Finding the strain along [001] under uniaxial stress that gives Ta4VCN4 (Cm) a chosen uniaxial stress

At which strain along [001] under uniaxial stress does the uniaxial stress of Ta4VCN4 (Cm) reach 7.05 GPa, within 1.00 GPa? We answer this with r2SCAN calculations in VASP 6.6.1. We can run the calculation only at -3, -1.5, +1.5 and +3 %.

We begin at +3 % and obtain 13.81 GPa. The value so far is too high. Since more stretching needs more tensile stress, the next run moves to +1.5 %, which gives 7.28 GPa. The value falls within the tolerance, which concludes the search.